## Thickness of a film with (100) faces and the minimum direct gap of LaAgSO (P4/nmm)

The task is to find the thickness of a film with (100) faces at which the minimum direct gap of LaAgSO (P4/nmm) reaches 1.45 eV, within 0.02 eV. PBE calculations in the unnamed code provide the answer. We can run calculations only at 4.1, 8.2, 12.3 and 16.4 Å.

The first run, at 8.2 Å, gives 1.37 eV. With the value too low and only one run done, we test 4.1 Å to find the direction. It returns 1.44 eV. The target is met at 4.1 Å, where the value is 1.44 eV. The search uses two runs.